The goal is a mean nearest-neighbour distance of 2.378 Å, within 0.001 Å, for OsSi (P2_13). The setting to adjust is the biaxial strain in the (111) plane, and each run uses PBEsol in VASP. You may choose from -2, -1, 0, +1 and +2 %, and no other settings are possible.

The first run, at 0 %, gives 2.380 Å.

So far the result is too high, and it is known that stretching a crystal usually moves its atoms apart. The search therefore continues with −1 % and obtains 2.377 Å.

That is close enough to 2.378 Å to lie within the tolerance, so the search stops after two runs.

Exactly 2.378 Å corresponds, by interpolation between the runs, to about −0.67 %.